Our task is to find, among 10 crystals with the cubic perovskite structure that contain oxygen, a crystal whose lattice parameter a is 3.9628 Å, within 0.0100 Å. Each candidate is calculated in turn with PET-OMat-S, using UPET. Each candidate's mean atomic mass is already available. The table below collects these values.

```
candidate	mean atomic mass (u)
AgNbO3	49.75
ZrSnO3	51.59
CdTiO3	41.65
YCrO3	37.78
BaNbO3	55.65
GeSnO3	47.87
CaSiO3	23.23
MgSnO3	38.20
BaTiO3	46.64
CaMnO3	28.60
```

Earlier results for crystals with the cubic perovskite structure that contain oxygen show that those with a higher mean atomic mass mostly have a larger lattice parameter a. We use this to guide the choice.

Starting with CaSiO3, we obtain 3.6073 Å. The value lies below the target. Moving to a higher mean atomic mass, we calculate GeSnO3, whose mean atomic mass is 47.87 u, and get 4.0579 Å. By a straight-line estimate, we want a mean atomic mass of about 42.67 u. The remaining candidate closest to this is CdTiO3, at 41.65 u, and it gives 3.8883 Å. Joining the last two results by a straight line, we expect the target at a mean atomic mass near 44.38 u. The closest remaining candidate is BaTiO3 (46.64 u), which gives 4.0335 Å. With four runs completed, the search has found nothing, and it is worth seeing why it stops. The rule guiding the search, applied to the results so far, calls for a mean atomic mass between 41.65 u and 46.64 u when aiming at 3.9628 Å. No untried candidate falls between those values. The closest we came was 4.0335 Å, for BaTiO3.